Matching a target transverse speed of sound within crystals of space group P-4m2 that contain molybdenum

The study searches 12 crystals of space group P-4m2 that contain molybdenum for one with a transverse speed of sound of 3.707 km/s, within 0.040 km/s. We compute the transverse speed of sound for one candidate after another, using PBEsol in the unnamed plane-wave code. Earlier calculations give the volume per atom of each candidate, as the table lists.

<table>
<tr><th>candidate</th><th>volume per atom (Å³)</th></tr>
<tr><td>RhIrMo6</td><td>15.01</td></tr>
<tr><td>VAl2Mo5</td><td>14.64</td></tr>
<tr><td>Al2W5Mo</td><td>15.15</td></tr>
<tr><td>Pt2WMo5</td><td>15.27</td></tr>
<tr><td>TaPt2Mo5</td><td>15.51</td></tr>
<tr><td>Al2WMo5</td><td>14.94</td></tr>
<tr><td>TiIr2Mo5</td><td>15.05</td></tr>
<tr><td>NbPt2Mo5</td><td>15.49</td></tr>
<tr><td>TiPt2Mo5</td><td>15.25</td></tr>
<tr><td>Al2RuMo5</td><td>14.69</td></tr>
<tr><td>TaIr2Mo5</td><td>15.35</td></tr>
<tr><td>NbIr2Mo5</td><td>15.33</td></tr>
</table>

The search draws on earlier results for crystals of space group P-4m2 that contain molybdenum, in which the transverse speed of sound is mostly lower where the volume per atom is larger.

For TaPt2Mo5, the first candidate, we obtain a transverse speed of sound of 2.652 km/s. The value falls short, so we move to Al2WMo5, with a smaller volume per atom of 14.94 Å³. It returns 3.671 km/s. This crystal meets 3.707 km/s, and the search concludes.